# A crystal with a target volume per atom among crystals that contain titanium

This section asks which of 8 crystals that contain titanium reaches a volume per atom of 17.30 Å³, to within 0.30 Å³. Candidates are calculated one by one with BLYP in GPAW 26.7.0.

The following table lists the mean atomic mass, which is known for every candidate.

```
candidate,mean atomic mass (u)
TiPd (P4/mmm),77
TiC (rock salt),30
TiSe (CsCl type),63
BaTiO3 (P4mm),47
TiTe (rock salt),88
TiO (WC type),32
TiC (WC type),30
TiO2 (P4_2/mnm),27
```

For crystals that contain titanium, earlier results link mean atomic mass and volume per atom. Those with a higher mean atomic mass mostly have a larger volume per atom. This relation guides the choice.

1. TiO2 is calculated first. The result is 10.92 Å³.
2. Since the result is too low, TiSe is chosen next for its higher mean atomic mass of 63 u. It yields 17.50 Å³.

With this result, the target of 17.30 Å³ is met within the tolerance. The crystal sought has thus been found.